At which strain along [11-20] under uniaxial stress does the uniaxial stress of TaS2 (CdI2 type) come to −1.513 GPa, within 0.300 GPa? We determine this with r2SCAN+D3(BJ) in VASP. Calculations are possible at -2, -1, +1 and +2 % and at no intermediate or further settings.

At +1 %, the first run yields 1.524 GPa.
The current result is too high. It is known that more stretching needs more tensile stress. The search accordingly steps to −2 %, where the value becomes −3.490 GPa.
A straight line through the two latest results crosses the target near −0.8 %. We therefore calculate at −1 %, the nearest setting, and get −1.682 GPa.
With this value inside the tolerance, no further run is needed.